We ask at which biaxial strain in the (001) plane the strain normal to the plane of TiNbAl5Cu (P4/mmm) reaches −0.954 %, within 0.100 %, and answer this with r2SCAN calculations in VASP 6.6.1. Runs are available at -2, -1, +1 and +2 % and at no other settings.

The first run, at −2 %, gives 1.107 %. The value so far is too high. Since a crystal that is stretched in a plane usually gets thinner across it, the next run moved to −1 %, which gave 0.586 %. Following a straight line through the two most recent runs, we expect the target around +2.0 %. At +2 %, the nearest available setting, we obtain −1.196 %. The runs at −1 % and +2 % bracket the target. At +1 %, in between them, we obtain −0.607 %. The target of −0.954 % is bracketed by the results for +1 % and +2 %, adjacent settings, but both miss the tolerance. The best available choice is +2 %, giving −1.196 %. Drawing a straight line between the two results, the target would be reached at about +1.6 %.